I want to find the share of C replaced by Ge at which C (diamond) has a mean nearest-neighbour distance of 2.3701 Å, to within 0.0500 Å. The runs use PBEsol in GPAW 26.7.0. The calculations can be set up at 0, 25, 50, 87.5 and 100 %, and at no other settings.

The first run, at 25 %, gives 1.7167 Å. Too low so far. Since a single run gives no direction, a second one follows at 87.5 %, with 2.2286 Å. The last step went the right way but not far enough, so the next run is at 100 %. It gives 2.4626 Å. Result: no suitable setting. 87.5 % and 100 % are adjacent, and the target of 2.3701 Å falls between their values, though neither is within the tolerance. Of the two, 100 % is closer, giving 2.4626 Å. Linear interpolation suggests the target would be met at about 95 %.

The runs described so far are listed below in the order in which they were done.

```
share replaced (%)	mean nearest-neighbour distance (Å)
25	1.7167
87.5	2.2286
100	2.4626
```